One candidate at a time, PBE calculations in VASP give the mean nearest-neighbour distance of 13 crystals that contain hafnium, with the aim of reaching 2.15 Å within 0.04 Å.

The candidates are listed below together with their known mean atomic masses.

```json
[
  {"candidate": "HfTi3TaN5 (R3m)", "mean atomic mass (u)": 57},
  {"candidate": "Hf4TeS3O20 (Pm)", "mean atomic mass (u)": 45},
  {"candidate": "ZrHfRe2Si2 (Amm2)", "mean atomic mass (u)": 116},
  {"candidate": "HfTi2TaN4 (I-4m2)", "mean atomic mass (u)": 64},
  {"candidate": "Hf3CoRu2As3 (Amm2)", "mean atomic mass (u)": 113},
  {"candidate": "Ba3HfPb2O9 (P4/mmm)", "mean atomic mass (u)": 77},
  {"candidate": "SrHf2PbO6 (P4/mmm)", "mean atomic mass (u)": 75},
  {"candidate": "HfTiV2O8 (Cmm2)", "mean atomic mass (u)": 38},
  {"candidate": "Hf3NbN4 (C2/c)", "mean atomic mass (u)": 86},
  {"candidate": "HfPd2 (I4/mmm)", "mean atomic mass (u)": 130},
  {"candidate": "Hf2NbN3 (P-3m1)", "mean atomic mass (u)": 82},
  {"candidate": "Hf2V (P-3m1)", "mean atomic mass (u)": 136},
  {"candidate": "BaSrHf2S6 (P-6m2)", "mean atomic mass (u)": 77}
]
```

Among crystals that contain hafnium, a higher mean atomic mass has mostly gone with a larger mean nearest-neighbour distance in earlier results, and the search uses this as a guide.

The search starts with Hf4TeS3O20, which gives a mean nearest-neighbour distance of 1.67 Å. This is below the target, and Hf3NbN4 is chosen next for its higher mean atomic mass of 86 u. It yields 2.23 Å. A straight line through the last two results puts the target at a mean atomic mass of about 80 u. Of the candidates left, Hf2NbN3 comes nearest (82 u), and it gives 2.23 Å. This is above the target, and SrHf2PbO6 is chosen next for its lower mean atomic mass of 75 u. It yields 2.24 Å. With SrHf2PbO6, the result moved in the wrong direction, so the mean atomic mass does not fully determine the outcome. The search continues from here. With the value too high, a candidate with a lower mean atomic mass follows. HfTi2TaN4, whose mean atomic mass is 64 u, gives 2.17 Å. This crystal is the one that was looked for, and the search ends after five runs.